**Selection from crystals of space group Pm that contain germanium by minimum optical phonon frequency**

Among 12 crystals of space group Pm that contain germanium, one with a minimum optical phonon frequency of 111.1 cm⁻¹ within 2.0 cm⁻¹ is searched for. Each candidate is calculated in turn with SevenNet-l3i5 using SevenNet 0.13.0. Each candidate is listed below together with its known mean atomic mass.

```
candidate    mean atomic mass (u)
Ni6Ir2Si7Ge                    63
NiPt3Si3Ge                    100
Hf2Ti2Si3Ge                    76
Ni6Pd2Si3Ge                    60
ZrHf3Si2Ge2                   104
SiGeSn2O8                      39
NiIr3Si3Ge                     99
Hf2V2Si3Ge                     77
Pd3PtGe2Sn2                   112
CoNi3Si3Ge                     49
Ni2PdPtGe4                     89
Ni3IrSi3Ge                     66
```

In choosing among the candidates, use is made of the observation that, for crystals of space group Pm that contain germanium, a higher mean atomic mass mostly goes with a lower minimum optical phonon frequency.

NiPt3Si3Ge is calculated first, giving 32.8 cm⁻¹. Since the value is too low, SiGeSn2O8 is calculated next for its lower mean atomic mass of 39 u. The result is 120.6 cm⁻¹. The linear estimate based on the last two results is a mean atomic mass of 46 u. CoNi3Si3Ge, with 49 u, is the closest candidate left, and 135.0 cm⁻¹ is obtained. The value for CoNi3Si3Ge departs from the target despite the rule of thumb, indicating that the mean atomic mass is not decisive by itself. The search proceeds. Since the value is too high, Ni3IrSi3Ge is calculated next for its higher mean atomic mass of 66 u. The result is 111.1 cm⁻¹. The crystal sought is thus identified after four runs.